Tuning the mean nearest-neighbour distance of PtPb4 (P4/nbm) by pressure

We want the pressure at which PtPb4 (P4/nbm) has a mean nearest-neighbour distance of 2.8986 Å, to within 0.0030 Å. The runs below use PBEsol in Quantum ESPRESSO 7.5. For this question, the choice is limited to 0, 1.5, 3, 4.5 and 6 GPa, since those are the only settings at which runs are possible.

Starting at 4.5 GPa, we obtain 2.8557 Å. At this point the result is too low. It is known that pressure usually brings the atoms closer together. Following that, the next run uses 3 GPa, and the value there is 2.8687 Å. Drawing a straight line through the last two results, the target falls at about -0.5 GPa. The nearest setting we can use is 0 GPa. It gives 2.8970 Å. That meets the target within the tolerance, which ends the search after three runs.